This search covers 13 crystals of four elements and targets a minimum optical phonon frequency of 43.57 cm⁻¹ within 3.00 cm⁻¹. The minimum optical phonon frequency is calculated for each candidate in turn, with PET-OMAD-S+D3(BJ) in UPET 0.3.1. For each candidate, the bulk modulus is already known from earlier calculations:

```
candidate,bulk modulus (GPa)
W3MoSe2S6 (Cm),80.4
YSc4InN6 (Cm),193.6
Ga4In2AsP5 (Cm),75.8
ScGa2In3P6 (Cm),71.8
Y3Sc2InN6 (P-3m1),183.8
GaBiTeO6 (P312),142.4
Al2BSb2As (I-4m2),71.9
WMoTeSe3 (Pmn2_1),70.3
Mg4TeSe2S (Pmm2),47.9
Al5SbAs2P2 (I-4m2),74.0
NaTaSeS (P-6m2),83.3
LiInW2O8 (P2),117.0
Ir2SbAsS2 (P2_1),170.0
```

Among crystals of four elements, a higher bulk modulus has mostly gone with a higher minimum optical phonon frequency in earlier results. We use this to pick candidates.

1. Starting with YSc4InN6, we obtain a minimum optical phonon frequency of 149.93 cm⁻¹.
2. The value is above the target. The next candidate should have a lower bulk modulus. Mg4TeSe2S has 47.9 GPa, and it gives 40.32 cm⁻¹.
3. The value is too low, and WMoTeSe3, having a higher bulk modulus of 70.3 GPa, is therefore examined. It gives 30.80 cm⁻¹.
4. The result for WMoTeSe3 breaks the rule of thumb, a reminder that the bulk modulus is not the only factor. The search continues. Since the value falls short, we try NaTaSeS, whose bulk modulus is higher at 83.3 GPa. It gives 42.74 cm⁻¹.

This crystal fits the search, and no further candidates need to be checked.